Tuning the minimum direct gap of Na4AgCl5 (Immm) by biaxial strain in the (001) plane

At which biaxial strain in the (001) plane does the minimum direct gap of Na4AgCl5 (Immm) come to 3.07 eV, within 0.01 eV? Calculations with PBEsol, run in VASP, are used to settle this. No runs can be made between the listed settings, which are -4.5, -3, -1.5 and 0 %.

Starting at 0 %, the workflow obtains 2.94 eV. With the starting setting at the edge of what is available and its result below the target, the search can only proceed in one direction. It moves to −3 %, where the calculation returns 3.07 eV. The value is close enough to the target, and the workflow ends the search at this point.